We want the strain normal to the plane of TiRuO4 (P-42_1m) to come to -0.7 %, within 0.2 %, by changing the biaxial strain in the (100) plane. Calculations with LDA in SIESTA show when it does. The choice is limited to -1, -0.5, +0.5 and +1 %, the only settings at which runs can be made.

The search begins at +1 %, which gives -1.5 %.
The value is too low. Since a crystal that is stretched in a plane usually gets thinner across it, the next setting to try is +0.5 %, which gives -0.8 %.
This is within the tolerance, so the search stops here.